Question: at what pressure is the lattice parameter c of NiAuSi4 (P4/mmm) equal to 6.1531 Å, within 0.0020 Å? Method: PBE calculations with CP2K 2026.2. Keep in mind that runs can be done at 0, 1.5, 3, 4.5 and 6 GPa and nowhere in between.

At 0 GPa, the first result is 6.1716 Å. Because pressure usually shortens the lattice parameters, a value that is too high points to 3 GPa. That run gives 6.1521 Å. The result is within the tolerance, so no more runs are needed. The search took two runs.